PtRhW6 (P4/mmm): control of the density by variation of the biaxial strain in the (001) plane

Calculations with PBEsol, performed in VASP 6.6.1, are used to find the biaxial strain in the (001) plane that brings the density of PtRhW6 (P4/mmm) to 18.789 g/cm³ within 0.020 g/cm³. Runs are possible at -2, -1, 0, +1 and +2 % only, and no other settings were considered.

The initial run is performed at +1 % and gives 18.894 g/cm³.

Because stretching a crystal usually lowers its density, and the current value is too high, the search was moved to +2 %. There, 18.802 g/cm³ was obtained.

This result meets the target within the tolerance. The search was accordingly concluded, two runs having been made in all.